Calculations with PET-OMat-S in UPET 0.3.1 tell us at which pressure the lattice parameter c of MgGeO2 (Amm2) equals 9.525 Å within 0.040 Å. Only the settings 0, 5, 10 and 15 GPa are available for a run, and the search stays within them.

The search begins at 0 GPa, which gives 10.127 Å.

So far the value is too high. We know that pressure usually shortens the lattice parameters. This points to 10 GPa as the next setting, and it yields 9.509 Å.

This meets the target of 9.525 Å within the tolerance, after two runs in total.